## Finding a target density among crystals that contain boron

Which of 11 crystals that contain boron has a density of 5.838 g/cm³, within 0.300 g/cm³? We calculate the density with PBE in the unnamed code, one candidate at a time. The mean atomic mass is known for all candidates. The table collects it.

| candidate | structure | mean atomic mass (u) |
|---|---|---|
| Na3ZrB | Pm-3m | 34 |
| Si2B | P4/nmm | 22 |
| Zr2B3 | P-3m1 | 43 |
| B3Sb2P | I4/mmm | 51 |
| CaB | WC type | 25 |
| Al2BP3 | I-4m2 | 26 |
| Ga2BSb3 | P4/mmm | 86 |
| HfB3 | R-3c | 53 |
| BP | P6_422 | 21 |
| ScB2P3 | Cmc2_1 | 27 |
| AuB | rock salt | 104 |

Among crystals that contain boron, a higher mean atomic mass mostly goes with a higher density, according to earlier results. This guides our next pick. Our first choice, ScB2P3, yields 2.949 g/cm³. The value is too low. Next comes B3Sb2P, whose mean atomic mass of 51 u is higher, and it gives 5.746 g/cm³. This is the crystal we are looking for, so the search stops here.